The question addressed here is at which strain along [110] under uniaxial stress the mean nearest-neighbour distance of MnFeCo6 (P4/mmm) reaches 2.358 Å, within 0.002 Å, and it is answered by LDA calculations in VASP 6.6.1. Calculations are available only at -2.4, -1.6, -0.8 and 0 %, so the answer can be given only in terms of these settings.

The first setting tried is 0 %, which gives 2.388 Å.

It is established that stretching a crystal usually moves its atoms apart. As the value found up to this point is too high, the search continued at -1.6 %, where the calculation gave 2.359 Å.

This lies within the tolerance of the target, and the search therefore ends here.